Using PBE in VASP, runs at several settings of the biaxial strain in the (0001) plane are made until the mean nearest-neighbour distance of AlGa2Sb3 (P3m1) lies within 0.0020 Å of 2.6744 Å. Calculations are available only at -1.6, -0.8, 0, +0.8 and +1.6 %.

The search begins at 0 %, with a result of 2.6894 Å.

The value so far is too high. Since stretching a crystal usually moves its atoms apart, the next setting is -0.8 %, which gives 2.6749 Å.

With this result inside the tolerance, the search is complete after two runs.